We have 14 crystals of space group I-42m. We want one with a band gap of 0.9 eV, give or take 0.1 eV. Each candidate is calculated in turn, using WC in GPAW. The structures used here were not relaxed with the same method. They had been relaxed with PBE first.

We already know the mean atomic mass for every candidate. Here it is:

| candidate | mean atomic mass (u) |
|---|---|
| Tl2CdGeTe4 | 138.03 |
| LaLuAl2O6 | 46.38 |
| Rb3NbO8 | 39.78 |
| Tl2CdSnTe4 | 143.78 |
| LaAl2BiO6 | 49.78 |
| TiTl2CdTe4 | 134.93 |
| LuScAl2O6 | 36.99 |
| ZrHf3O8 | 62.89 |
| LaYAl2O6 | 37.78 |
| LuYAl2O6 | 41.38 |
| InTl2SbS4 | 96.70 |
| Cs3NbO8 | 51.64 |
| Na3NbO8 | 24.16 |
| SrHf2PbO6 | 74.78 |

Here a rule from crystals of space group I-42m helps. As the mean atomic mass goes up, the band gap mostly goes down in these crystals. We choose accordingly.

1. We start with LuYAl2O6. The result is 3.8 eV.
2. Too high, so the next pick has a higher mean atomic mass. That is TiTl2CdTe4, at 134.93 u, and it comes out at 0.9 eV.

We have found the crystal we were looking for. The search is over.